Screening crystals of space group Cmmm for a specified formation energy

Which of 11 crystals of space group Cmmm has a formation energy of -1.0756 eV/atom, within 0.1000 eV/atom? The formation energy is calculated with r2SCAN in VASP 6.6.1, one candidate at a time.

Earlier calculations provide the mean nearest-neighbour distance listed below for each candidate.

```
candidate,mean nearest-neighbour distance (Å)
MoSi,2.5248
ZnCd2Co6Si3,2.4055
ZrTi2Pb3O9,2.0952
ScInN2,2.2569
ZrHf2SiO8,1.9204
Al3Cu5,2.5033
Al3Ir5,2.5932
Hf4TiTaNb2Si8,2.6252
HfNi4AsP,2.3144
WMoSi4,2.5879
MoSnS4,2.4250
```

For crystals of space group Cmmm, earlier results link a larger mean nearest-neighbour distance to a higher formation energy in most cases. The choice follows this rule.

1. The search starts with ZrHf2SiO8, which gives -3.5041 eV/atom.
2. The value falls short of the target, so the next candidate has a larger mean nearest-neighbour distance. ZnCd2Co6Si3, at 2.4055 Å, gives -0.1400 eV/atom.
3. The last two results, joined by a straight line, suggest a mean nearest-neighbour distance of about 2.2706 Å. The nearest candidate still available is ScInN2 at 2.2569 Å. It gives -1.0347 eV/atom.

The result is within the tolerance. This crystal is the one sought, found after three runs.